**The volume per atom of LiF (rock salt) as a function of share of Li replaced by K**

At what share of Li replaced by K is the volume per atom of LiF (rock salt) equal to 17.95 Å³, within 0.30 Å³? We settle this with PBEsol calculations in VASP. Only the settings 0, 25, 50, 75 and 100 % can actually be computed here.

Starting at 50 %, we obtain 14.95 Å³. The value is too low, and one run alone does not show the direction, so we add a run at 25 %. Result: 12.28 Å³.

From a linear estimate, the target should lie near 78 %. The closest setting available is 75 %, giving 16.99 Å³. That step went the right way but not far enough, so we go further, to 100 %. It gives 18.71 Å³. The target of 17.95 Å³ lies between the results for 75 % and 100 %, but neither is within the tolerance. The closest is 100 %, with 18.71 Å³. A straight line between the two results would reach the target at about 89 %.

The following table gathers the runs discussed above and keeps the order in which they were run.

\begin{tabular}{lr}
\hline
share replaced (\%) & volume per atom (Å³) \\
\hline
50 & 14.95 \\
25 & 12.28 \\
75 & 16.99 \\
100 & 18.71 \\
\hline
\end{tabular}